# Protocol: the biaxial strain in the (100) plane needed for a target maximum atomic spin moment of ZnCr4CuO8 (I-4m2)

At which biaxial strain in the (100) plane does the maximum atomic spin moment of ZnCr4CuO8 (I-4m2) come to 2.24 μB, within 0.01 μB? I settle this with PBEsol calculations in Quantum ESPRESSO 7.5. I can run the calculations only at the following settings: 0, +1.2, +2.4 and +3.6 %.

At 0 %, the first calculation yields 2.15 μB. I began at the extreme setting of the range. That result fell short of the target, which leaves only the settings on one side. With +1.2 % I get 2.19 μB. Drawing a straight line through the last two runs puts the target at roughly +2.7 %. I take +2.4 %, the nearest available, and get 2.22 μB. From a straight line through the last two results, I expect the target near +3.2 %. At +3.6 %, the nearest setting I can use, the result is 2.24 μB. That meets the target of 2.24 μB within the tolerance, and the search ends after four runs.